### Search among crystals that contain palladium for a given maximum zone-centre phonon frequency without LO shift

Candidates are 14 crystals that contain palladium. Want maximum zone-centre phonon frequency without LO shift at 399.24 cm⁻¹, within 70.00 cm⁻¹. LDA in the unnamed code, one at a time.

Mean nearest-neighbour distance of the candidates, from earlier calculations:

```
candidate              mean nearest-neighbour distance (Å)
TiPd (Pmma)                                         2.6792
Rb2PdC2 (P-3m1)                                     2.1181
CePdSn (half-Heusler)                               2.8455
NiCuPdSb (Pmmm)                                     2.6273
CoNiPd2Ge4 (Pm)                                     2.3711
Cu3Au4PdSn4 (C2/m)                                  2.6553
NiPdSi2 (P2_1/m)                                    2.3058
NiPdSi (half-Heusler)                               2.3727
CoPdTe4 (P2/m)                                      2.5322
InNiCuPd (Pmmm)                                     2.6178
YPdSn (half-Heusler)                                2.8107
ThPdSn (half-Heusler)                               2.8857
K2PdC2 (P-3m1)                                      2.0608
PdPtSi2 (Pmc2_1)                                    2.4064
```

Earlier results on crystals that contain palladium: as the mean nearest-neighbour distance rises, the maximum zone-centre phonon frequency without LO shift mostly falls. A larger mean nearest-neighbour distance usually means a lower maximum zone-centre phonon frequency without LO shift. This guides which candidate to try.

1. Started with NiCuPdSb. Got 225.14 cm⁻¹.
2. This is below the target, so a crystal with a smaller mean nearest-neighbour distance is next: CoPdTe4, with 2.5322 Å. It gives 251.49 cm⁻¹.
3. Too low a result points to a smaller mean nearest-neighbour distance, and PdPtSi2, at 2.4064 Å, is calculated next, yielding 401.46 cm⁻¹.

This crystal is the one we wanted. Search done after three runs.